## Searching crystals that contain indium for a chosen electronic permittivity

Which of 8 crystals that contain indium has an electronic permittivity of 9.4, within 0.2? To find out, we calculate the electronic permittivity with r2SCAN+D3(BJ)-ATM in the unnamed plane-wave code, one candidate at a time. The atomic positions and cell shapes come from an earlier relaxation with r2SCAN. Previous calculations provide a starting point: the band gap of each candidate, shown here.

```
candidate          band gap (eV)
MgHfIn2O6 (P-3m1)          1.937
Sc2AlInO6 (R3)             4.533
InAgS2 (R-3m)              1.421
AlGa3InBP6 (P1)            1.486
In2SiGeO7 (Cm)             3.187
Al2Ga3InP6 (C2)            1.875
Ga2InAg3S6 (C2/m)          1.398
AlGaIn2P4 (Cm)             1.655
```

Previous results give us a rule of thumb for crystals that contain indium. When their band gap is larger, their electronic permittivity is mostly lower, and this guides the choice.

AlGaIn2P4 goes first, and its electronic permittivity comes out at 9.0.

The result is below the target, so we turn to a crystal with a smaller band gap, namely AlGa3InBP6 (1.486 eV), which gives 9.5.

With this result, the search is over: this is the crystal we wanted, found after two runs.